The aim is to find the pressure at which the lattice parameter a of Al3B3As2N4 (P3m1) reaches 2.9187 Å, within 0.0010 Å. Calculations with r2SCAN+D3(BJ) in VASP 6.6.1 are used to answer this. Because the runs were restricted to 0, 1.5, 3 and 4.5 GPa, intermediate settings are not considered here.

At 3 GPa, the initial calculation yields 2.9276 Å.

As the result is too high and pressure usually shortens the lattice parameters, the search moves to 4.5 GPa. That run gives 2.9180 Å.

In total two runs were needed, as this result falls within the tolerance.

From interpolation between the runs, a value of exactly 2.9187 Å is expected at about 4.39 GPa.